**Adjusting pressure to reach a target mean nearest-neighbour distance for Ba3ZrTi2O9 (P4mm)**

At which pressure does the mean nearest-neighbour distance of Ba3ZrTi2O9 (P4mm) reach 2.136 Å, within 0.002 Å? I answer this with PBEsol calculations in VASP 6.6.1. The available settings are 0, 5, 10 and 15 GPa. I cannot run the calculation at any other value.

Starting at 0 GPa, I get 2.145 Å. At this point the result was too high. It is known that pressure usually brings the atoms closer together, so the next run used 5 GPa and gave 2.135 Å. This result is close enough to the target of 2.136 Å, and I end the search after two runs. If I interpolate between the runs, exactly 2.136 Å corresponds to roughly 4.50 GPa.